## Locating a crystal with a set formation energy among crystals that contain copper

Which of 9 crystals that contain copper has a formation energy of -1.94 eV/atom, within 0.07 eV/atom? Candidates are run in turn with PBE+U in VASP. Values of mean atomic mass, available for all candidates, are given in the following table.

```json
[
  {"candidate": "MnCu6O4 (P4_2/nmc)", "mean atomic mass (u)": 45},
  {"candidate": "TaCrCuO4 (P4_122)", "mean atomic mass (u)": 51},
  {"candidate": "EuCu5Ag (Pnma)", "mean atomic mass (u)": 83},
  {"candidate": "Eu3Cu3Sb4 (I-43d)", "mean atomic mass (u)": 113},
  {"candidate": "CsVCuO4 (P31c)", "mean atomic mass (u)": 44},
  {"candidate": "FeCu3Ag4F12 (P-1)", "mean atomic mass (u)": 45},
  {"candidate": "Gd3In2Cu5Se8 (Cm)", "mean atomic mass (u)": 92},
  {"candidate": "LiVCu2F7 (C2/c)", "mean atomic mass (u)": 29},
  {"candidate": "Li2MnCu3F8 (R-3m)", "mean atomic mass (u)": 29}
]
```

The choice of candidates follows a trend seen earlier for crystals that contain copper. Where the mean atomic mass is higher, the formation energy is mostly higher as well. The first candidate is FeCu3Ag4F12. Its formation energy comes out as -1.71 eV/atom. Since the result is above target, CsVCuO4 is chosen for its lower mean atomic mass of 44 u. It gives -1.93 eV/atom. This crystal meets the target, and no further candidates need to be checked.